# Finding the thickness of a hydrogen-capped film with (0001) faces that gives C (P6_3/mmc) a target band gap

For C (P6_3/mmc), the band gap should come to 2.759 eV, within 0.010 eV. Calculations with r2SCAN in the unnamed code determine the thickness of a hydrogen-capped film with (0001) faces needed. Calculations are available only at the following settings: 6.2, 8.3, 10.4 and 12.5 Å.

At 8.3 Å, the result is 2.914 eV. This is too high, and one run does not show which way to go. A second run at 10.4 Å gives 2.842 eV.

The direction was right, the step too small. A run at 12.5 Å, further on, gives 2.753 eV. That falls within the tolerance, which ends the search. It took three runs in total.